Here is how I looked for the biaxial strain in the (0001) plane that brings the density of SiC (R3m) to 2.93 g/cm³, within 0.01 g/cm³. All runs used PBE in VASP 6.6.1. Runs are possible at 0, +1.5, +3 and +4.5 % and at no setting in between.

Starting at 0 %, the calculation gave 3.17 g/cm³. With the current value too high, and given that stretching a crystal usually lowers its density, the sensible next step was +1.5 %. It produced 3.09 g/cm³. Going by a straight line through the last two points, about +4.5 % should hit the target. The nearest setting, +4.5 %, gave 2.93 g/cm³. Since that falls inside the tolerance, no further runs were needed. In total it took three runs.